We look for a crystal among 10 crystals that contain antimony whose effective hole mass is 0.093 mₑ, to within 0.010 mₑ. Each candidate is calculated in turn with PBEsol, using VASP 6.6.1. The crystal structures used here had been relaxed beforehand with PBE.

Previous calculations have established the band gap of each candidate. These values are collected here.

| candidate | structure | band gap (eV) |
|---|---|---|
| Li4CuAgSb2 | R3m | 0.4 |
| Ga7Sb3AsP3 | R3 | 0.4 |
| Al5BiSb4 | I-4m2 | 0.8 |
| Al12SbAs9P2 | Pm | 1.2 |
| Sr4Sb2O | I4/mmm | 0.9 |
| InCd2SbS4Br2 | Cm | 1.2 |
| BiSbTe2S | C2/m | 0.4 |
| Ga7Sb3P4 | R3 | 0.6 |
| Al4SbAsP2 | Cm | 0.7 |
| Al6BiSb5 | P-4m2 | 0.9 |

Earlier results for crystals that contain antimony show that those with a larger band gap mostly have a larger effective hole mass. This guides the choice of the next candidate.

Starting with Al12SbAs9P2, we obtain an effective hole mass of 0.249 mₑ.

That is above the target, so we choose Sr4Sb2O, whose band gap of 0.9 eV is smaller. It gives 0.260 mₑ.

For Sr4Sb2O the value moved the wrong way, which shows that the band gap is not the only factor. The search continues from here. To bring the value down, we go to a smaller band gap. The candidate Al4SbAsP2, at 0.7 eV, gives 0.246 mₑ.

To bring the value down, we go to a smaller band gap. The candidate Li4CuAgSb2, at 0.4 eV, gives 0.101 mₑ.

This crystal therefore meets the requirement, which completes the search.